Selecting from films with (11-20) faces by minimum direct gap

Which of 13 films with (11-20) faces has a minimum direct gap of 1.48 eV, within 0.09 eV? The minimum direct gap is calculated with PBE in the unnamed code, one candidate at a time. Candidates and their mean nearest-neighbour distance, known from earlier calculations:

| candidate | crystal structure | film | mean nearest-neighbour distance (Å) |
|---|---|---|---|
| AlN(11-20) | P6_3/mmc | 9.9 Å | 1.8939 |
| Pb4SeS3(11-20) | R-3m | 10.7 Å | 2.8405 |
| Al4GaAs4P(11-20) | R3m | 8.0 Å | 2.4265 |
| Y2O3(11-20) | P-3m1 | 9.2 Å | 2.2083 |
| Ga2O3(11-20) | R-3 | 7.6 Å | 1.8595 |
| MgCd2O3(11-20) | P3m1 | 5.2 Å | 2.0223 |
| Ga2BiSb(11-20) | R3m | 9.0 Å | 2.7094 |
| InTlP2(11-20) | R3m | 4.3 Å | 2.5399 |
| MgO(11-20) | wurtzite | 6.6 Å | 1.9320 |
| AlInSbAs(11-20) | P3m1 | 8.6 Å | 2.5640 |
| Al2InN3(11-20) | P3m1 | 9.8 Å | 1.9050 |
| CdS(11-20) | wurtzite | 12.6 Å | 2.5177 |
| Cd3Hg2SeS4(11-20) | R3m | 4.2 Å | 2.4956 |

Guide for films with (11-20) faces, from earlier results: a larger mean nearest-neighbour distance mostly comes with a smaller minimum direct gap.

Calculated first, Pb4SeS3(11-20) has a minimum direct gap of 0.24 eV. Too low, so next is Y2O3(11-20), with its smaller mean nearest-neighbour distance (2.2083 Å). It comes out at 2.67 eV. Joining the last two results by a straight line points to a mean nearest-neighbour distance of about 2.5179 Å. Among the rest, CdS(11-20), at 2.5177 Å, is closest. Its result is 1.62 eV. A straight line through the last two results puts the target at a mean nearest-neighbour distance of about 2.5590 Å. Of those left, AlInSbAs(11-20) comes nearest (2.5640 Å) and gives 1.09 eV. The result falls short, so the search moves to a smaller mean nearest-neighbour distance: InTlP2(11-20) (2.5399 Å) yields 1.48 eV. With this result the search is complete: this crystal meets 1.48 eV.